Target: a maximum atomic spin moment of 2.40 μB, give or take 0.07 μB. Candidates: 11 crystals that contain selenium. Method: LDA in the unnamed code, one crystal per run.

Known volumes per atom of the candidates, from earlier calculations:

```
candidate         volume per atom (Å³)
KTiSeS (Pmm2)                   28.154
CsTiSeO (Pmm2)                  24.803
CsTiTeSe (Pmm2)                 37.493
Fe3Ni3Se8 (C2/m)                15.182
TiVPb2Se6 (Pmm2)                24.651
CsTiSeS (Pmm2)                  31.101
RbTiSeS (Pmm2)                  29.628
Cr2SeO (P-4m2)                  14.695
Cr2Se3 (R-3)                    17.460
Mn2SeO (I-4m2)                  12.163
MnFe5Se6 (P-3m1)                13.594
```

For crystals that contain selenium, earlier results point one way: a larger volume per atom mostly comes with a smaller maximum atomic spin moment. The choice of candidate follows this.

First candidate: Fe3Ni3Se8. Its maximum atomic spin moment comes out at 0.69 μB. Too low, so we go to a smaller volume per atom: Mn2SeO (12.163 Å³), which gives 2.53 μB. A straight line through the last two results puts the target at a volume per atom of about 12.376 Å³. Of the candidates left, MnFe5Se6 comes nearest, at 13.594 Å³, and gives 2.45 μB. That settles it. This crystal is the one looked for.